### Tuning the cohesive energy of BAs (wurtzite) through the share of As replaced by P

Calculations with Hartree-Fock in VASP 6.6.1 are used to find the share of As replaced by P at which BAs (wurtzite) has a cohesive energy of 3.375 eV/atom, to within 0.030 eV/atom. The crystal structures had been relaxed with HSE06 before these calculations. The choice is limited to 0, 50, 75 and 100 %, because runs were possible only at these settings.

At 0 %, the first calculation gives 2.763 eV/atom. With the first run at the limit of the range and its value too low, only the settings on the far side were left to try. 50 % came next and gave 3.053 eV/atom. The last step was in the right direction but too short. Continuing to 75 % gives 3.211 eV/atom. The value approached the target but did not reach it, so 100 % is tried next and gives 3.382 eV/atom. The difference from the target is within the tolerance, and the search was complete after four runs.